The target is a mean nearest-neighbour distance of 2.1511 Å for ZrWMo2N4 (P2/m), within 0.0020 Å. To find the biaxial strain in the (010) plane that gives it, runs with PBEsol in VASP 6.6.1 were made. Runs are restricted to -2, -1, 0, +1 and +2 %, and no intermediate settings can be computed.

The search begins at 0 %, which gives 2.1690 Å. It is known that stretching a crystal usually moves its atoms apart. As the current value is too high, the next setting is -1 %, and it gives 2.1590 Å.

From a linear estimate through the last two runs, the target lies at about -1.8 %. The closest setting, -2 %, gives 2.1500 Å. With this, the search is complete after three runs.